Which of 15 films with (001) faces has a surface energy of 0.53 J/m², within 0.10 J/m², is settled here by calculating the candidates one after another with PBE in CP2K.

The table below lists the mean nearest-neighbour distance of each candidate, taken from earlier calculations.

```
candidate,crystal structure,film,mean nearest-neighbour distance (Å)
Sc2AlN3(001),Immm,9.2 Å,2.06
NbC(001),rock salt,11.1 Å,2.18
PtSn4(001),Ccce,13.1 Å,2.75
CdSe(001),rock salt,17.2 Å,2.82
CaSi(001),Cmcm,9.7 Å,2.75
VB(001),Cmcm,4.5 Å,1.96
CoNi2PtSi4(001),P2_1/m,7.7 Å,2.33
HfSnSe4(001),I4_1/a,13.7 Å,2.67
Co2C(001),Pnnm,4.2 Å,1.84
GeO2(001),P4_2/mnm,8.7 Å,1.85
RuO2(001),rutile,4.6 Å,1.88
MgO(001),rock salt,8.4 Å,2.12
NiPdGe(001),P4/nmm,12.4 Å,2.46
CoMo2S4(001),C2/m,16.1 Å,2.29
TiGe2(001),Fddd,6.6 Å,2.66
```

Among films with (001) faces, a larger mean nearest-neighbour distance has mostly gone with a lower surface energy in earlier results, and the choice of candidates follows this.

First, Co2C(001) is calculated, giving a surface energy of 2.83 J/m². Too high a result points to a larger mean nearest-neighbour distance, and TiGe2(001), at 2.66 Å, is calculated next, yielding 1.55 J/m². Next comes PtSn4(001), chosen for its larger mean nearest-neighbour distance of 2.75 Å because the last result was too high, and it yields 0.58 J/m². After three runs, PtSn4(001) is found to meet the target of 0.53 J/m² with 0.58 J/m².